We looked for a crystal with a longitudinal speed of sound of 5.4 km/s, within 0.1 km/s, among 12 crystals of three elements. Each candidate was calculated in turn with PBEsol in VASP.

The table below lists the mean nearest-neighbour distance of the candidates, taken from earlier calculations.

| candidate | mean nearest-neighbour distance (Å) |
|---|---|
| ScHf3N4 (Pm-3m) | 2.24 |
| Na2IF (P4/mmm) | 2.90 |
| AgAsS (Pnma) | 2.32 |
| Zn3CdO4 (P-43m) | 2.01 |
| Na3AsS3 (R3c) | 2.51 |
| LaNiSb (half-Heusler) | 2.82 |
| SiSn2N4 (spinel) | 1.92 |
| HfCo2Si2 (I4/mmm) | 2.34 |
| BaAl2Te4 (I422) | 2.77 |
| ZnCd3Se4 (Cm) | 2.54 |
| NaLi5As2 (P3m1) | 2.59 |
| AgBiTe2 (R-3m) | 3.00 |

Previous results had indicated that, among crystals of three elements, a larger mean nearest-neighbour distance usually meant a lower longitudinal speed of sound, and candidates were chosen with this in view.

Starting with SiSn2N4, the calculation gave 7.8 km/s. The result exceeded the target, and a candidate with a larger mean nearest-neighbour distance was chosen, Na3AsS3 at 2.51 Å. This gave 4.0 km/s. By a linear estimate through the last two results, the target lay at a mean nearest-neighbour distance of about 2.29 Å. Of those not yet calculated, AgAsS, at 2.32 Å, came closest. It gave 3.8 km/s. The calculation for AgAsS went against the rule of thumb and led away from the target. Evidently more than the mean nearest-neighbour distance mattered. The search went on. Since the result was too low, the search moved to Zn3CdO4, a crystal with a smaller mean nearest-neighbour distance of 2.01 Å. Its value was 5.4 km/s. This crystal was therefore the one sought, and the search ended after four runs.